**Setting the lattice parameter c of W3Se4O5 (Amm2) by adjustment of the pressure**

We seek the pressure at which W3Se4O5 (Amm2) attains a lattice parameter c of 18.83 Å, within 0.03 Å, using rev-vdW-DF2 calculations in Quantum ESPRESSO. Calculations are, however, available only at 0, 0.5, 1, 1.5 and 2 GPa, so the answer must be drawn from these settings alone.

Starting at 1 GPa, one obtains 18.47 Å. Because pressure usually shortens the lattice parameters, a value that is too low indicates which side of the range to explore. The next run, at 0 GPa, yields 18.84 Å. This falls within the tolerance, and the search concludes after two runs.